To find the pressure at which the lattice parameter a of Ta2O5 (Cmmm) comes to 3.8248 Å within 0.0020 Å, we ran PET-OMAD-S calculations in UPET 0.3.1. Runs were only possible at 0, 1.5, 3, 4.5 and 6 GPa.

We started at 0 GPa, which gave 3.8352 Å. Because pressure usually shortens the lattice parameters and the last result was too high, the next setting followed directly: 1.5 GPa. Its run gave 3.8257 Å. With that, the target was met and the search was closed.